**Search for a target mean nearest-neighbour distance among crystals that contain nitrogen**

Target: a mean nearest-neighbour distance of 1.5918 Å (tolerance 0.0200 Å) among 14 crystals that contain nitrogen. I run PET-OMAD-S in UPET on one candidate after another.

For all candidates the mean atomic mass is known beforehand, as listed here:

| candidate | structure | mean atomic mass (u) |
|---|---|---|
| Sc2Al3Ga2N7 | Cm | 29.2 |
| YSc4AlN6 | C2 | 31.6 |
| V2PNO | P2/m | 32.6 |
| TaNO | C2/m | 70.3 |
| AlGa3B2N6 | Cm | 28.5 |
| Ta2NbCN2 | P3m1 | 82.5 |
| KN3 | R-3m | 20.3 |
| BaNa2MgPNO8 | P3 | 27.2 |
| Al3InN4 | Pmmm | 31.5 |
| CaHfN2 | I4_1/amd | 61.6 |
| ZrTiMo4N6 | P-3m1 | 50.6 |
| YSc3B2N6 | Cm | 27.5 |
| HfSi2Ge2SnN8 | P1 | 43.6 |
| ZrSi2N4 | Cc | 29.1 |

I go by a trend from earlier results for crystals that contain nitrogen: the ones with a higher mean atomic mass mostly also have a larger mean nearest-neighbour distance.

1. First candidate: Sc2Al3Ga2N7. Its mean nearest-neighbour distance comes out as 2.0307 Å.
2. Above target, so I go to KN3, with a lower mean atomic mass of 20.3 u, and get 1.5957 Å.

This is the crystal sought. Search finished after two runs.